On the minimum direct gap of crystals that contain aluminium and the choice of a crystal with a set value

Which of 12 crystals that contain aluminium comes to a minimum direct gap of 1.564 eV, within 0.100 eV, was determined through successive HSE06@PBE calculations in GPAW, one candidate per run. The crystal structures used in these calculations had previously been relaxed with PBEsol. Each candidate's mean atomic mass, which is known in advance, appears in the following table.

| candidate | structure | mean atomic mass (u) |
|---|---|---|
| AlGaO3 | R3m | 28.9 |
| AlBP2 | R3m | 24.9 |
| NaLiAl2S4 | C222_1 | 26.5 |
| Al5GaAg6O12 | P-31m | 43.5 |
| Al3GaP4 | P-43m | 34.3 |
| AlB5Sb6 | Cm | 67.6 |
| YAlO3 | P6_3/mmc | 32.8 |
| Al3InSbAs3 | Cm | 67.8 |
| AlGa4As5 | Imm2 | 68.0 |
| InAlSb2 | Pmn2_1 | 96.3 |
| AlBiO3 | R32 | 56.8 |
| AlGaIn2S5O | Cm | 50.3 |

For crystals that contain aluminium, earlier calculations indicate that the minimum direct gap is mostly smaller where the mean atomic mass is higher. The search made use of this.

The first candidate is InAlSb2, whose minimum direct gap comes out as 1.094 eV. The value being too low, the search turns to AlGa4As5, which has a lower mean atomic mass (68.0 u). Its calculated value is 1.397 eV. A straight line through the last two results puts the target at a mean atomic mass of about 52.4 u. Of the remaining candidates, AlGaIn2S5O comes closest with 50.3 u, and it gives 1.597 eV. This crystal is therefore the one that was sought, and the search ended there.